**Adjusting biaxial strain in the (001) plane to reach a target volume per atom in RuO2 (rutile)**

The question is: what biaxial strain in the (001) plane brings the volume per atom of RuO2 (rutile) to 10.76 Å³, to within 0.04 Å³? The calculations use PBE in CP2K 2026.2. Only the following settings can be used in a run: -3, -1.5, 0, +1.5 and +3 %.

The first setting tried is +3 %, which gives 11.15 Å³. At this point the result is too high. It is known that stretching a crystal usually gives it more volume. Applying this, the next setting is 0 %, and the run gives 10.76 Å³. No further runs are needed, because this value is within the tolerance. In total, the search took two runs.